Aim: find which of 14 crystals that contain aluminium has a band gap of 2.66 eV, within 0.20 eV. The band gap is calculated with HSE06 in PySCF, one candidate at a time. The structures used here come from a relaxation with PBEsol. That step came first. For every candidate, the mean atomic mass is known in advance. It is listed below.

| candidate | structure | mean atomic mass (u) |
|---|---|---|
| AlInAs2 | R3m | 72.9 |
| AlB3Sb3As | R3m | 62.5 |
| AlN | zinc blende | 20.5 |
| Al2InBi3 | I-4m2 | 132.6 |
| AlIn2As3 | P3m1 | 80.2 |
| AlN | NiAs type | 20.5 |
| Al2HgTe4 | I-4 | 109.3 |
| YScAl2N4 | Pmm2 | 30.5 |
| Al3BSb2As2 | Pmm2 | 60.6 |
| AlTlSb2 | P-4m2 | 118.7 |
| LaAlS3 | I-4m2 | 52.4 |
| Al3InN4 | P3m1 | 31.5 |
| Al4Sb3As | P-43m | 68.5 |
| AlGaInSb3 | P3m1 | 96.1 |

The choice uses a trend seen before in crystals that contain aluminium. Crystals of this kind with a higher mean atomic mass mostly have a smaller band gap.

The first candidate, LaAlS3, gives 0.95 eV. This is too low. The next choice is AlN (zinc blende), whose mean atomic mass is lower, at 20.5 u. It gives 4.62 eV. A linear estimate places the target near a mean atomic mass of 37.5 u. The next candidate is Al3InN4 (31.5 u), the closest of those remaining, with a result of 2.55 eV. It matches 2.66 eV within the tolerance. The search ends with this crystal.